Screening crystals that contain selenium for a target band gap

The task is to find, among 10 crystals that contain selenium, a crystal with a band gap of 1.266 eV to within 0.200 eV. Each candidate is calculated in turn with GLLB-SC in GPAW. Before these calculations, the structures had been relaxed with r2SCAN.

The table below gives the known mean atomic mass of each candidate.

```
candidate,structure,mean atomic mass (u)
Zn3HgSe4,Cm,89.1
VCu3Se2S2,Cmm2,58.0
Mg5PbTeSe4S,Cm,67.0
ZnCdSeS,R3m,72.2
ZnCdSeS,P3m1,72.2
YSeF,R-3m,62.3
BeCdHgSe3,P3m1,93.2
Mg5Se4S,Immm,46.9
MgHgSe2,R3m,95.7
Na2SeO4,Cmcm,27.0
```

The choice of candidates was guided by earlier results for crystals that contain selenium, in which a higher mean atomic mass mostly came with a smaller band gap.

Starting with Mg5Se4S, the calculated band gap is 3.970 eV.

With the result too high, the search moves to ZnCdSeS (R3m), whose mean atomic mass of 72.2 u is higher, and obtains 2.191 eV.

Following a linear estimate of about 85.4 u for the mean atomic mass, we choose Zn3HgSe4, the closest remaining candidate at 89.1 u, and obtain 1.203 eV.

That places it within the tolerance, and the search concludes after three runs.